Using revPBE in GPAW, we calculate the band gap of 10 crystals of space group P4mm in sequence until one reaches 2.527 eV within 0.100 eV. The structures used here were obtained from an earlier relaxation with PBEsol. Each candidate's mean atomic mass, known in advance, is given in the table.

```
candidate  mean atomic mass (u)
Sr2TaGaN4                  60.2
ZnInCdPt                  121.9
Fe3NiPt                    84.3
NiIrRuGe                  106.2
Ba2ZrTiO6                  51.0
ZrTiPb2O6                  64.9
SrTi2SnO6                  39.8
IrRuGePb                  143.3
TaIrRuGe                  136.7
CaZrO3                     35.9
```

The choice of the next candidate follows a trend seen in earlier results for crystals of space group P4mm: a higher mean atomic mass mostly accompanies a smaller band gap.

We start with Fe3NiPt, which gives 0.000 eV. To raise the result, the search moves to a lower mean atomic mass with CaZrO3 (35.9 u), which gives 3.513 eV. Drawing a straight line through the last two results suggests a mean atomic mass near 49.5 u. The nearest remaining candidate is Ba2ZrTiO6 (51.0 u), giving 2.457 eV. After three runs, Ba2ZrTiO6 satisfies the target with a value of 2.457 eV.